I search for the pressure that gives AlIn2N3 (Cmc2_1) a density of 6.092 g/cm³, within 0.030 g/cm³. The runs use PBEsol+D3(BJ) in SIESTA 5.4.2. The available runs cover 0, 5, 10 and 20 GPa, with nothing in between.

My first run is at 20 GPa. It gives 6.771 g/cm³. At this point the result is too high, and pressure raises the density. That points to 10 GPa, and the run there gives 6.467 g/cm³. The linear estimate from the last two runs puts the target at about -2.3 GPa. At 0 GPa, the closest setting I can use, the value is 6.107 g/cm³. This lies within the tolerance, so I stop the search.

You can find every run from above in this table, kept in the order in which I made them.

| pressure (GPa) | density (g/cm³) |
|---|---|
| 20 | 6.771 |
| 10 | 6.467 |
| 0 | 6.107 |